**Finding the shear strain between [010] and [001] that gives Ga2TeSeS (Cc) a chosen minimum direct gap**

We look for the shear strain between [010] and [001] at which Ga2TeSeS (Cc) has a minimum direct gap of 2.731 eV, within 0.007 eV, using HSE06 in VASP. The structures used here come from an earlier relaxation with r2SCAN. Keep in mind that runs can be done only at 0, +1.5, +3 and +4.5 %.

Our first run is at 0 %. It yields 2.874 eV. Starting from an extreme setting gave a value that is too high. That leaves settings on one side only, and the next run, with +1.5 %, gives 2.852 eV. The last step went the right way but not far enough, so we go further, to +3 %. It gives 2.799 eV. From the last two runs, a linear estimate places the target at about +4.9 %. At +4.5 %, the nearest available setting, we obtain 2.729 eV. That is close enough to the target of 2.731 eV, and the search stops.